The task is to find the share of S replaced by Se at which GeS (R3m) has a Debye temperature of 268.0 K, within 3.0 K. Calculations with rVV10, run in the unnamed plane-wave code, provide the answer. The available runs cover 0, 25, 50 and 100 % and nothing in between.

A first run at 100 % returns 237.1 K.

With the first run at an extreme setting already falling short, the search can move in one direction only. It continues with 25 % and obtains 268.3 K.

This is within tolerance, so 25 % is the answer, giving 268.3 K after two runs.

Exactly 268.0 K would lie at about 25.7 %, judging by interpolation between the runs.